The aim was to identify, among 12 crystals of three elements, a crystal whose Young's modulus is 124.87 GPa to within 10.00 GPa, with each candidate calculated in turn by PBE in VASP 6.6.1.

Earlier calculations provide the volume per atom for every candidate, as summarized below.

```
candidate	structure	volume per atom (Å³)
ScIn3N4	Pm-3m	12.7
MgCo2O3	P3m1	12.0
ZrGeO4	Pmmm	11.6
FeNi2Si	Heusler	11.3
Nb2CO	P3m1	13.8
AlGa2P3	P3m1	20.9
Pb5Te4S	I4/mmm	33.9
BaMgSe2	R-3m	28.4
ScAlN2	R-3m	10.0
TaMo3C4	Pm-3m	10.6
Zr4CN3	Pm-3m	12.4
Ga4As3P	P-43m	23.0
```

The choice among the candidates is guided by earlier results for crystals of three elements, in which a larger volume per atom mostly came with a lower Young's modulus.

The first candidate is Ga4As3P, with a calculated Young's modulus of 105.90 GPa.

The value lies below the target, and the next candidate, AlGa2P3, has a smaller volume per atom of 20.9 Å³. It yields 123.61 GPa.

This matches the target of 124.87 GPa within the tolerance, so this crystal is the one in question.